Using PBEsol in the unnamed code, I searched for the biaxial strain in the (0001) plane at which MoN (P6_3/mmc) has an in-plane stress of 6.18 GPa, with a tolerance of 1.00 GPa. It should be said that runs could only be carried out at -1.6, -0.8, +0.8 and +1.6 %, and no intermediate settings were considered.

Starting at -1.6 % gives a value of -12.64 GPa. It is known that more stretching needs more tensile stress. As the result up to this point was too low, this pointed towards +0.8 %, which gave 5.72 GPa. The result is within the tolerance of the target, so the search finished after two runs.